### Identifying a crystal with a prescribed maximum atomic spin moment among films with (110) faces that contain palladium

We searched among 10 films with (110) faces that contain palladium for one with a maximum atomic spin moment of 0.9 μB, within 0.1 μB, calculating the maximum atomic spin moment with PBE in GPAW 26.7.0 for one candidate at a time. Values of the density of states near the Fermi level for all candidates are available from earlier calculations and are listed below.

```
candidate,crystal structure,film,DOS within 0.2 eV of the Fermi level (states/eV per atom)
MnCoPd2(110),Pmmm,8.9 Å,1.0
NiAu2Pd(110),P4/mmm,6.2 Å,1.3
Co2PdPt(110),Pmmm,6.5 Å,1.1
Fe3Pd2Pt(110),P4/mmm,7.7 Å,1.0
FePd(110),P4/mmm,11.5 Å,0.9
NiPd(110),P4/mmm,5.8 Å,1.7
MnZnPd2(110),Pmmm,6.7 Å,0.4
MnCo2Pd(110),P4mm,7.8 Å,0.9
MnAlNiPd(110),P4mm,6.3 Å,0.5
Fe2PdPt(110),P4/mmm,3.8 Å,1.0
```

The choice of candidates was guided by earlier results for films with (110) faces that contain palladium, in which a higher density of states near the Fermi level mostly goes together with a smaller maximum atomic spin moment.

1. The first candidate, FePd(110), gives a maximum atomic spin moment of 3.1 μB.
2. This is above the target, so we turned to a crystal with a higher density of states near the Fermi level, namely NiPd(110) (1.7 states/eV per atom), which gives 0.9 μB.

This crystal is therefore the one sought, and the search ended after two runs.